**Biaxial strain in the (001) plane needed for a given minimum direct gap in AlHO2 (Pmn2_1)**

At what biaxial strain in the (001) plane is the minimum direct gap of AlHO2 (Pmn2_1) equal to 8.5 eV, within 0.1 eV? G0W0@PBE calculations in VASP give the answer. All geometries come from an earlier relaxation with PBEsol. Calculations can be done at -1.5, 0, +1.5 and +3 % and at no other setting.

First run: 0 %, result 8.9 eV. Too high. One point gives no direction, so the next run is at +1.5 %, with 8.5 eV. This meets the target of 8.5 eV within the tolerance, and the search ends after two runs.